**Finding a target electron affinity among films with (11-20) faces**

The aim was to find, among 14 films with (11-20) faces, one whose electron affinity is 2.51 eV to within 0.10 eV. I used HSE06@PBE in GPAW 26.7.0 and calculated one candidate at a time. The structures used here were relaxed beforehand with PBEsol.

Earlier calculations give the band gap of all candidates, as listed below.

<table>
<tr><th>candidate</th><th>crystal structure</th><th>film</th><th>band gap (eV)</th></tr>
<tr><td>CaPbS2(11-20)</td><td>R-3m</td><td>4.1 Å</td><td>3.380</td></tr>
<tr><td>NaAgBrCl(11-20)</td><td>R3m</td><td>6.1 Å</td><td>3.870</td></tr>
<tr><td>Cs2NaBr3(11-20)</td><td>P-3m1</td><td>4.7 Å</td><td>5.158</td></tr>
<tr><td>Al3InN4(11-20)</td><td>P3m1</td><td>4.8 Å</td><td>2.265</td></tr>
<tr><td>AlGaAsP(11-20)</td><td>–</td><td>8 Å, P at the surface</td><td>1.805</td></tr>
<tr><td>Pb2SeS(11-20)</td><td>P3m1</td><td>5.0 Å</td><td>2.338</td></tr>
<tr><td>AlIn2As3(11-20)</td><td>P3m1</td><td>4.2 Å</td><td>2.282</td></tr>
<tr><td>Zn2Cd2SeS3(11-20)</td><td>–</td><td>8 Å, Se at the surface</td><td>3.127</td></tr>
<tr><td>CdS(11-20)</td><td>NiAs type</td><td>11.5 Å</td><td>2.261</td></tr>
<tr><td>Y2SO2(11-20)</td><td>P-3m1</td><td>7.5 Å</td><td>3.762</td></tr>
<tr><td>SrBiSbO6(11-20)</td><td>P312</td><td>10.9 Å</td><td>2.767</td></tr>
<tr><td>Zn2Cd2S3O(11-20)</td><td>–</td><td>8 Å, O at the surface</td><td>2.963</td></tr>
<tr><td>SiC(11-20)</td><td>wurtzite</td><td>4.6 Å, H-capped</td><td>4.699</td></tr>
<tr><td>Si3Ge(11-20)</td><td>R3m</td><td>9.7 Å, H-capped</td><td>1.648</td></tr>
</table>

For films with (11-20) faces, earlier results indicate that a larger band gap mostly goes with a smaller value of electron affinity, and I chose the candidates with this in mind.

A first run for Si3Ge(11-20) gives 3.30 eV.

Too high, so I looked for a larger band gap and took AlIn2As3(11-20) (2.282 eV). The result is 3.35 eV.

Against the rule of thumb, AlIn2As3(11-20) took the result further from the target. The band gap alone does not decide the outcome, and the search goes on. Since the result is too high, the next candidate has a larger band gap. I chose Zn2Cd2SeS3(11-20) (3.127 eV), which gives 3.60 eV.

The result for Zn2Cd2SeS3(11-20) moved away from the target, against the rule of thumb, so the band gap is not all that counts. I continue the search. Since the result is too high, the next candidate has a larger band gap. I chose NaAgBrCl(11-20) (3.870 eV), which gives 2.47 eV.

This crystal is the one I was looking for.